At which shear strain between [001] and [110] does the band gap of KTaO3 (cubic perovskite) come to 1.95 eV, within 0.01 eV? Calculations with PBEsol, performed in VASP, are used to answer this. Only the following settings can be evaluated: 0, +1.8, +3.6 and +5.4 %.

At +3.6 %, the initial run gives 2.00 eV.

The result lies above the target. To establish the direction, a second run is carried out at +5.4 %, which yields 1.95 eV.

The result is close enough to the target, and the search stops after two runs.